### The transverse speed of sound of crystals of three elements: a search for a given value

This search aimed to find, among 13 crystals of three elements, one whose transverse speed of sound came within 0.1 km/s of 2.9 km/s. Each candidate was calculated in turn with PET-OMat-S using UPET. Earlier calculations had provided the mean nearest-neighbour distance for every candidate. These values are given in the following table.

\begin{tabular}{lr}
\hline
candidate & mean nearest-neighbour distance (Å) \\
\hline
FeCoPt2 (Pmmm) & 2.64 \\
Li5InP (P4/mmm) & 2.61 \\
NiPtW2 (Pmmm) & 2.63 \\
Ga2Cu2Pt (R3m) & 2.62 \\
GaBN2 (R3m) & 1.66 \\
Zr5HfN8 (R-3m) & 2.14 \\
Fe3CoB4 (C222\_1) & 1.97 \\
Ga5As4P (I-4) & 2.44 \\
ZnCdSe2 (R3m) & 2.54 \\
GdMgFe4 (F-43m) & 2.65 \\
Au3SiSn3 (Cm) & 2.70 \\
Co2Cu2Pt (R3m) & 2.55 \\
Sc7AlN8 (P2/m) & 2.22 \\
\hline
\end{tabular}

Earlier results for crystals of three elements showed that those with a larger mean nearest-neighbour distance mostly had a lower transverse speed of sound, and this guided the choice of candidates.

1. The first candidate was Co2Cu2Pt, whose transverse speed of sound came out as 2.6 km/s.
2. The result was too low. A candidate with a smaller mean nearest-neighbour distance was therefore chosen, Ga5As4P at 2.44 Å, and it gave 2.9 km/s.

This crystal met the target within the tolerance, which concluded the search after two runs.